Runs with SevenNet-l3i5 in SevenNet are used to pin down the thickness of a film with (010) faces at which the surface energy of Ta3CN2 (Cm) equals 2.793 J/m², to within 0.010 J/m². The set-up allows 4.4, 5.9, 7.4 and 8.9 Å only, so any answer has to come from one of these.

Starting at 8.9 Å, the result is 2.544 J/m².

As the opening run used the end-most setting and the result was too low, the search can only go one way from here. 7.4 Å gave 2.598 J/m².

Right direction, too short a step. Moving on to 5.9 Å gives 2.716 J/m².

The value moved towards the target without reaching it, so we go further, to 4.4 Å, and get 2.794 J/m².

Inside the tolerance, so no further runs are needed. Four runs in all.